Transverse strain of CaO (rock salt) as a function of strain along [110] under uniaxial stress

The aim is to find the strain along [110] under uniaxial stress at which the transverse strain of CaO (rock salt) reaches 0.29 %, within 0.05 %. Calculations with r2SCAN in the unnamed code are used to answer this. Runs can be carried out at -2.4, -1.2, +1.2 and +2.4 %, and at no other settings.

The first run, at +2.4 %, gives -0.51 %. It is known that a crystal that is stretched in one direction usually shrinks across it. With the current value too low, the search therefore continues at -1.2 %, where the result is 0.26 %. The result is close enough to the target value of 0.29 %, so the search ends after two runs.